Which biaxial strain in the (001) plane brings the mean nearest-neighbour distance of Zn4Si2GeSnN8 (P1) to 1.8436 Å, within 0.0010 Å, was established by successive PBE calculations with VASP. Only the settings -3, -2, -1 and 0 % can be examined, as the runs are restricted to these values.

A first run at 0 % produces 1.8569 Å.

Because stretching a crystal usually moves its atoms apart, a result that is too high points to the side of the range where -1 % lies, and the run at that setting gave 1.8497 Å.

According to a linear estimate from the last two runs, the target lies near -1.8 %. At -2 %, the nearest setting available, the calculation yields 1.8430 Å.

This lies within the tolerance, and the search ended there.

The following table gathers all of the runs described above, arranged in the order in which they were made.

```json
[
  {"strain (%)": 0, "mean nearest-neighbour distance (Å)": 1.8569},
  {"strain (%)": -1, "mean nearest-neighbour distance (Å)": 1.8497},
  {"strain (%)": -2, "mean nearest-neighbour distance (Å)": 1.8430}
]
```